### Search among point defects in crystals that contain boron for a given change in volume per atom

A change in volume per atom of 2.61 %, within 0.20 %, is the target for a search among 11 point defects in crystals that contain boron. The calculations use r2SCAN in the unnamed code, one candidate after another. The following table lists the distance to the site's neighbours for every candidate, taken from earlier calculations.

```
candidate,crystal structure,defect,mean distance to neighbours (Å)
TaB2,P6/mmm,"Ti-doped, cell of 24 atoms",2.41
MoB2,R-3m,"V-doped, cell of 24 atoms",2.30
AlB2,P6/mmm,"P-doped, cell of 72 atoms",1.86
UReB4,Cmmm,"Nb-doped, cell of 24 atoms",2.75
BaB6,Pm-3m,"Sr-doped, cell of 56 atoms",3.13
FeCo3B4,Pm,"Mn-doped, cell of 32 atoms",2.16
Mo3B2,P4/mbm,"Nb-doped, cell of 30 atoms",2.64
TiB2,P6/mmm,6.25% Nb,2.40
ScB2,P6/mmm,"P-doped, cell of 24 atoms",1.94
RuB2,Pmmn,"Al-doped, cell of 24 atoms",2.13
B,R-3m,"Sn-doped, cell of 48 atoms",2.15
```

For point defects in crystals that contain boron, earlier results link a larger distance to the site's neighbours to a smaller change in volume per atom in most cases. The choice of the next candidate follows this trend.

Starting with Nb-doped UReB4, the result is −2.13 %.

The result is too low. A crystal with a smaller distance to the site's neighbours follows, P-doped ScB2 at 1.94 Å, and gives 2.56 %.

Its result meets the target of 2.61 % within the tolerance, and the search among the crystals ends.